Using VASP 6.6.1 with PBEsol, a series of runs is made to locate the biaxial strain in the (001) plane at which the density of Fe7Co (Im-3m) matches 8.334 g/cm³ to within 0.020 g/cm³. The set of permitted settings is limited to -2.4, -1.2, 0, +1.2 and +2.4 %, and any run must use one of these.

Starting at 0 % yields 8.544 g/cm³. It is known that stretching a crystal usually lowers its density. With the present value too high, the search therefore moves to +1.2 %, which returns 8.437 g/cm³. On a linear estimate from the two most recent runs, the target lies near +2.4 %. A run at +2.4 %, the nearest available setting, gives 8.331 g/cm³. This falls within tolerance, so the search is complete after three runs.